**Selecting crystals of space group P6_3mc by their band gap: a worked example**

Goal: among 10 crystals of space group P6_3mc, find one whose band gap is 1.23 eV within 0.05 eV. Method: r2SCAN calculations in VASP 6.6.1, one candidate after another. The structures used here are not relaxed with the same method. They were relaxed earlier with PBE+D3(BJ).

The mean atomic mass is known for all candidates and is given below.

```
candidate  mean atomic mass (u)
MoSeS                        69
MoTeS                        85
TiSeS                        53
NbPC2                        37
PtSeS                       102
ZrSeS                        67
HfSeS                        97
WSeS                         98
BiTeI                       154
ReSeS                        99
```

The choice is guided by earlier results for crystals of space group P6_3mc. In these, the crystals with a higher mean atomic mass mostly also have a larger band gap.

The first calculation is for ReSeS and gives 0.00 eV.

To raise the result, we choose a higher mean atomic mass. The candidate BiTeI (154 u) gives 1.42 eV.

The value exceeds the target, so a crystal with a lower mean atomic mass comes next. For PtSeS, with 102 u, the result is 0.00 eV.

No crystal was found. To see why the search stops, compare two facts. First, the results so far and the search rule require a mean atomic mass between 102 u and 154 u. Second, none of the candidates not yet tried lies in that range. The result nearest to the range was 1.42 eV, for BiTeI.